At which biaxial strain in the (001) plane does the minimum optical phonon frequency of LiPtSi (half-Heusler) come to 257 cm⁻¹, within 1 cm⁻¹? This was determined from PBEsol calculations in GPAW. Only the settings 0, +1, +2 and +3 % are accessible in the present set of runs.

At 0 %, the initial calculation yields 261 cm⁻¹. +1 % was tried next, because the first run, made at the end of the range of settings, gave a value that was too high and left candidates on one side only. It gave 257 cm⁻¹. The result agrees with the target of 257 cm⁻¹ within the tolerance, so the search stopped here.